We look for the share of Cl replaced by H that brings the shear modulus of LiCl (rock salt) to 30.40 GPa, with a tolerance of 1.00 GPa. The calculations use PBEsol as implemented in Quantum ESPRESSO. Runs are only possible at the following settings: 0, 25, 75 and 100 %.

We start at 25 %, which gives 24.94 GPa. The value is below the target. One run alone cannot tell us the direction, so we try 0 % next and obtain 23.71 GPa. The result went in the wrong direction. A run at 75 %, on the other side, gives 30.26 GPa. With the result inside the tolerance around the target of 30.40 GPa, the search is complete.